### Biaxial strain in the (001) plane needed for a chosen mean nearest-neighbour distance in SrCaAl4Si4 (P2/m)

We look for the biaxial strain in the (001) plane at which SrCaAl4Si4 (P2/m) has a mean nearest-neighbour distance of 2.5951 Å, within 0.0020 Å. The runs use MACE-MPA-0 in MACE 0.3.16. Calculations exist for -3, -2, -1 and 0 % and for no other settings.

Starting at 0 % yields 2.6305 Å. The current value is too high, and stretching a crystal usually moves its atoms apart. We therefore try -2 % and get 2.6068 Å. The linear estimate is about -3.0 %. We use -3 %, the nearest setting, and obtain 2.5942 Å. The value is close enough. The search ends after three runs.